This section determines, by calculation with PBEsol in GPAW 26.7.0, the strain along [111] under uniaxial stress that gives CdSe (zinc blende) a volume per atom of 28.00 Å³ to within 0.01 Å³. At settings other than 0, +0.75, +1.5 and +2.25 %, no runs could be done.

Starting at +1.5 %, one obtains 28.16 Å³. It is known that stretching a crystal usually gives it more volume. With the current value too high, the search therefore moves to 0 %, where the result is 28.00 Å³. The result therefore agrees with the target of 28.00 Å³ within the tolerance, and no further run is needed.